### Tuning the bulk modulus of AgBr (zinc blende) by share of Ag replaced by Cu

The aim here is a bulk modulus of 36.0 GPa for AgBr (zinc blende), accurate to 0.8 GPa, and the setting to vary is the share of Ag replaced by Cu. All runs use r2SCAN+D4 in the unnamed plane-wave code. The calculations are limited to a fixed set of settings, namely 0, 25, 50, 75 and 100 %, and no values in between are available.

A first run at 0 % yields 34.0 GPa. The first run used a setting at one end of the available range, and its value came out too low. Only settings on one side remain, so the next run uses 50 %. It gives 41.0 GPa. If we draw a straight line through the last two points, it meets the target near 14 %. We take 25 %, the closest setting we have, and obtain 37.9 GPa. Between the neighbouring settings 0 % and 25 % the result passes the target of 36.0 GPa, yet neither run falls within the tolerance. The best we have is 25 %, which gives 37.9 GPa. If we interpolate linearly, the target corresponds to about 13 %.